The task is to find the biaxial strain in the (001) plane for which the density of BaSrTi2O6 (Fm-3m) equals 5.544 g/cm³, allowing 0.020 g/cm³. Runs are done with MACE-MPA-0 in MACE 0.3.16. Calculations are limited to the settings -2.4, -1.2, 0, +1.2 and +2.4 %.

First run at 0 %: 5.449 g/cm³.

As the value is too low and stretching a crystal usually lowers its density, the search moves to −2.4 %. This gives 5.613 g/cm³.

Drawing a straight line through the last two points puts the target near −1.4 %. The closest setting on offer is −1.2 %. Result: 5.530 g/cm³.

That meets the target of 5.544 g/cm³ within tolerance. No further runs needed.